### Finding a crystal with the right maximum zone-centre phonon frequency without LO shift among crystals that contain indium

Here we search 13 crystals that contain indium for one with a maximum zone-centre phonon frequency without LO shift of 368.26 cm⁻¹, with a tolerance of 20.00 cm⁻¹. Each step is a PBE calculation in the unnamed plane-wave code for a single candidate.

Here is the bulk modulus for each candidate, as found in earlier calculations.

| candidate | structure | bulk modulus (GPa) |
|---|---|---|
| GaInCu2O4 | P-3m1 | 130 |
| AlGa2InO6 | R3 | 184 |
| GaInTe3 | P6_3/mmc | 39 |
| AlInBiAs | Pm | 43 |
| Sc5In2N7 | C2/m | 186 |
| YIn3N4 | Cmmm | 156 |
| Al3InO6 | R3 | 200 |
| In6As3P2N | P31m | 59 |
| Sc2AlInO6 | R3 | 176 |
| GaInN2 | P-4m2 | 143 |
| Li3In | Cu3Au type | 23 |
| ScInO3 | R32 | 163 |
| Al2InN3 | Cmc2_1 | 168 |

A useful pattern from earlier results: among crystals that contain indium, a higher bulk modulus mostly comes with a higher maximum zone-centre phonon frequency without LO shift. We will use this as a guide.

Our first calculation is for Sc2AlInO6, with a result of 628.27 cm⁻¹.

Too high. The next candidate should have a lower bulk modulus, so we take In6As3P2N, at 59 GPa, and get 452.41 cm⁻¹.

The result is above the target. Following the rule of thumb, we move to a lower bulk modulus and choose Li3In (23 GPa), which gives 355.52 cm⁻¹.

This lies within the tolerance, so the search ends with this crystal.